**Density of states near the Fermi level across crystals that contain ruthenium: search for a target value**

Sought here is a crystal among 9 crystals that contain ruthenium with a density of states near the Fermi level of 1.149 states/eV per atom, within 0.040 states/eV per atom. Values come from vdW-DF in SIESTA 5.4.2, one candidate at a time. Prior to these calculations, PBEsol was used to relax the structures. Listed below: the known mean atomic mass of all candidates.

| candidate | structure | mean atomic mass (u) |
|---|---|---|
| Li3RuC4 | Immm | 21.24 |
| Sc3RuC4 | Immm | 35.50 |
| NiRu2 | P-62m | 86.94 |
| CoRu2 | P-62m | 87.02 |
| AlCoCuRu | P4mm | 62.63 |
| CoRu | CsCl type | 80.00 |
| CoRu | R-3m | 80.00 |
| RuOsB4 | Pmm2 | 55.76 |
| CoNiRuSi6 | P3m1 | 43.02 |

Among crystals that contain ruthenium, earlier results show that a higher mean atomic mass mostly goes with a higher density of states near the Fermi level, and the choice follows this. For CoRu2, the first candidate, the density of states near the Fermi level is 1.204 states/eV per atom. Too high. Turning to a lower mean atomic mass, the next candidate is NiRu2 (86.94 u), which gives 1.152 states/eV per atom. With a result matching 1.149 states/eV per atom, this crystal is the one looked for. It took two runs.